The aim was to find the biaxial strain in the (001) plane at which the minimum direct gap of BaSnO2 (P4mm) came to 1.437 eV, within 0.006 eV. The runs used PBE+D3 in VASP. Only a fixed set of settings was available for the simulations: -2.25, -1.5, -0.75 and 0 %.

Starting at 0 %, the calculation returned 1.262 eV.

The first run had used the setting at one end of the range, and its value came out too low. That left only settings on one side, so the next run used −0.75 %, which gave 1.421 eV.

The change was in the right direction but too small, so −1.5 % was tried next and gave 1.436 eV.

This matched 1.437 eV closely enough, and the search was complete.